# Searching crystals that contain niobium for a chosen formation energy

Among 10 crystals that contain niobium, we look for one with a formation energy of 0.302 eV/atom, to within 0.050 eV/atom. Each candidate is calculated in turn with PET-OMat-S, using UPET 0.3.1.

For each candidate the mean nearest-neighbour distance is known from earlier calculations, and the values are as follows.

| candidate | structure | mean nearest-neighbour distance (Å) |
|---|---|---|
| NbMn | R-3m | 2.6007 |
| TaNb2N3 | P-6m2 | 2.2367 |
| Ta2NbWMo2C3N3 | Cm | 2.1742 |
| TaNbWC3 | P3m1 | 2.2086 |
| NbMo3 | P2_1/m | 2.6472 |
| LiNbN2 | R-3m | 2.1620 |
| Nb2B | CdI2 type | 2.2692 |
| Ta2NbC3 | C2/m | 2.2253 |
| NbCrW2P2 | P4mm | 2.5356 |
| NbBrN | Cmmm | 2.2574 |

Earlier results for crystals that contain niobium show that those with a larger mean nearest-neighbour distance mostly have a higher formation energy, and this guides the choice.

First we calculate NbCrW2P2 and obtain -0.260 eV/atom.

Since the value is too low, we pick a candidate with a larger mean nearest-neighbour distance. That is NbMo3, at 2.6472 Å, which yields 0.273 eV/atom.

So this is the crystal in question, and no further candidates need to be checked.